For AlBPN (P-6m2), which share of P replaced by Sb gives a volume per atom of 16.105 Å³ within 0.100 Å³? Calculations with PBE+D3(BJ) in Quantum ESPRESSO answer this. The calculations cover 0, 33.3, 66.7 and 100 %. No other settings are available.

At 66.7 %, the first calculation gives 15.330 Å³. That is too low. One run does not show which way to go, so a second run is made at 0 %. It gives 14.079 Å³. The last step went the wrong way. Next is 100 %, on the other side. It gives 16.122 Å³. The result is close enough to 16.105 Å³. The search ends here, after three runs.